The task is to find, among 11 crystals of space group I4/mmm, a crystal whose formation energy lies within 0.0800 eV/atom of −0.4182 eV/atom. Candidates are calculated one after the other with SevenNet-l3i5 in SevenNet 0.13.0.

Earlier calculations provide the mean nearest-neighbour distance for every candidate, as listed in the table.

| candidate | mean nearest-neighbour distance (Å) |
|---|---|
| TiAl3 | 2.714 |
| Ba2RuO4 | 2.241 |
| Cs2AuF4 | 2.460 |
| Ca2PbO4 | 2.131 |
| CaAg2P2 | 2.567 |
| La2AuO4 | 2.285 |
| TaGa3 | 2.706 |
| In2Pb3O5F2 | 2.298 |
| Ta2PbBi2O9 | 2.128 |
| La2MgO4 | 2.142 |
| LaNi2P2 | 2.466 |

Since earlier results for crystals of space group I4/mmm show a larger mean nearest-neighbour distance mostly going with a higher formation energy, the mean nearest-neighbour distance is used to guide the choice.

Starting with Ta2PbBi2O9, the calculation gives −2.0553 eV/atom. With the value too low, a candidate with a larger mean nearest-neighbour distance follows. LaNi2P2, whose mean nearest-neighbour distance is 2.466 Å, gives −1.0218 eV/atom. A straight line through the last two results puts the target at a mean nearest-neighbour distance of about 2.663 Å. Of the candidates left, TaGa3 comes nearest (2.706 Å), and it gives −0.1712 eV/atom. According to a straight line through the last two results, a mean nearest-neighbour distance of about 2.636 Å should meet the target. The closest of the remaining crystals is CaAg2P2, with 2.567 Å, which gives −0.4225 eV/atom. This matches the target of −0.4182 eV/atom, so the search stops with this crystal.